**Share of S replaced by Te needed for Mo2SeS3 (single layer) to reach a target lattice parameter a**

Calculations with r2SCAN in VASP 6.6.1 were run to find the share of S replaced by Te that brought the lattice parameter a of Mo2SeS3 (single layer) to 3.475 Å within 0.010 Å. The available runs covered 0, 16.7, 66.7, 83.3 and 100 %, and nothing in between or beyond.

The first run, at 83.3 %, gave 3.443 Å. Too low. A further run at 100 % was made to establish the direction and returned 3.498 Å. No setting met the tolerance. The target of 3.475 Å lay between the results for the neighbouring settings 83.3 % and 100 %, but neither result was close enough. The closest was 100 %, with 3.498 Å. Linear interpolation between the two put the target at about 93 %.